This section shows how the biaxial strain in the (10-10) plane needed for a volume per atom of 28.6 Å³ in InAs (wurtzite) can be found by calculation. We accept a deviation of 0.1 Å³ and use r2SCAN in GPAW. It should be kept in mind that runs are possible at -0.8, 0, +0.8 and +1.6 % and at no other settings.

To begin with, we try 0 %, and the result is 28.3 Å³.

Our result is too low, and we use what is known to decide the next step. As stretching a crystal usually gives it more volume, the appropriate setting is +1.6 %. With it we obtain 28.9 Å³.

If we draw a straight line through the last two runs, it meets the target at roughly +0.80 %. We therefore take the nearest available setting, +0.8 %, and obtain 28.6 Å³.

The result meets the target of 28.6 Å³ within the tolerance, and no further runs are needed.